### Tuning the maximum zone-centre vibration frequency of CdSe (wurtzite) through the share of Cd replaced by Hg

At which share of Cd replaced by Hg does the maximum zone-centre vibration frequency of CdSe (wurtzite) come to 177.74 cm⁻¹, within 0.60 cm⁻¹? This is answered with calculations using SevenNet-0+D3(BJ) in SevenNet. The choice is limited to 0, 25, 50, 75 and 100 %, because runs were possible only at these settings.

A first run at 100 % results in 168.90 cm⁻¹. With the first run at the limit of the range and its value too low, only the settings on the far side were left to try. 50 % came next and gave 177.67 cm⁻¹. The difference from the target is within the tolerance, and the search was complete after two runs.